Finding the biaxial strain in the (11-20) plane that gives MgZnO2 (P3m1) a target mean nearest-neighbour distance

The goal is the biaxial strain in the (11-20) plane that brings the mean nearest-neighbour distance of MgZnO2 (P3m1) to 2.0047 Å, within 0.0009 Å. We calculate with PBE in VASP. The data set contains runs at -1.5, -0.75, 0, +0.75 and +1.5 % only.

A first run at 0 % returns 1.9957 Å. Because the value is too low and stretching a crystal usually moves its atoms apart, the search chooses +0.75 % next. That run returns 2.0000 Å. A linear estimate from the last two runs puts the target near +1.57 %. We run at +1.5 %, the closest setting available, and obtain 2.0048 Å. The target, 2.0047 Å, is reached within the tolerance, and the search stops.